Out of 14 crystals of space group Immm, one is sought whose maximum instantaneous d-shell moment equals 2.12 μB within 0.08 μB. The maximum instantaneous d-shell moment is computed candidate by candidate with PBEsol+DMFT in w2dynamics. All calculations start from structures that had been relaxed with r2SCAN. The DMFT results are for the paramagnetic state at 600 K.

For each candidate, earlier calculations provide the maximum lasting d-shell moment. They are summarised below.

| candidate | max. lasting moment of a d shell (μB) |
|---|---|
| VPt2 | 0.300 |
| Lu2WMoO8 | 1.821 |
| Pt2Mo | 0.126 |
| V3GeS8 | 1.091 |
| PdRh2 | 0.224 |
| Ba2CuO3 | 0.041 |
| Mg2VO3 | 2.906 |
| Ca2CuO3 | 0.750 |
| PtRh2 | 0.164 |
| Sr2CuO3 | 0.140 |
| Sr2CuS3 | 0.014 |
| VPd2 | 0.637 |
| Al2InFe3Co6 | 2.590 |
| Rh2Ir | 0.093 |

Among crystals of space group Immm, the maximum lasting d-shell moment and the maximum instantaneous d-shell moment mostly rise together, according to earlier results. The search uses this relation. The calculation begins with Sr2CuS3 and yields 0.38 μB. This result is too low. A crystal with a larger maximum lasting d-shell moment is taken next. This is Lu2WMoO8, with a maximum lasting d-shell moment of 1.821 μB, and it gives 2.18 μB. With this result the sought crystal is found. The search is complete.